### Determination of the share of Ge replaced by Sn at which SiGe3O8 (C2/m) attains a prescribed density

This problem asks for the share of Ge replaced by Sn that brings the density of SiGe3O8 (C2/m) to 6.20 g/cm³, within 0.04 g/cm³. Each run is a MACE-MPA-0+D3(BJ) calculation in MACE 0.3.16. Runs are possible at 0, 33.3, 66.7 and 100 %, and at no intermediate or other setting.

The first run, at 100 %, gives 6.38 g/cm³. The first run, at the extreme setting, gave a value that was too high, which leaves only one direction open. The run at 33.3 % comes next and yields 5.95 g/cm³. A straight line through the last two runs reaches the target at about 72 %. The nearest available setting is 66.7 %, which gives 6.20 g/cm³. This lies within the tolerance of the target value, and no further runs are needed.